**Screening sheets that contain lead for a chosen electron affinity**

Target: an electron affinity of 1.890 eV (tolerance 0.100 eV) among 14 sheets that contain lead. I run r2SCAN in the unnamed code on one candidate after another.

Table of mean nearest-neighbour distance for the candidates, taken from earlier calculations:

```
candidate      mean nearest-neighbour distance (Å)
Pb3Bi2Sb4Te12                                 3.09
Pb3BiSb5Te12                                  3.09
PbSeO3                                        1.82
PbS                                           2.66
Cd2PbBr6                                      2.83
PbSb2Te4                                      3.09
PbBi2Te4                                      3.14
Pb2BrN                                        2.45
PbCl2                                         2.92
CdPb2Br6                                      2.86
PbSO3                                         1.69
Pb3Bi5SbTe12                                  3.11
GePbS2                                        2.49
PbBr2                                         3.06
```

Earlier results for sheets that contain lead show that those with a larger mean nearest-neighbour distance mostly have a larger electron affinity. I use this to choose the next candidate.

1. I begin with Pb2BrN and get 4.714 eV.
2. That is above the target. I move to a smaller mean nearest-neighbour distance and take PbSO3 (1.69 Å), which gives 1.697 eV.
3. Linear estimate: a mean nearest-neighbour distance of about 1.74 Å. Among the remaining crystals PbSeO3 comes closest at 1.82 Å. It gives 1.855 eV.

This is the crystal I was looking for, and the search ends after three runs.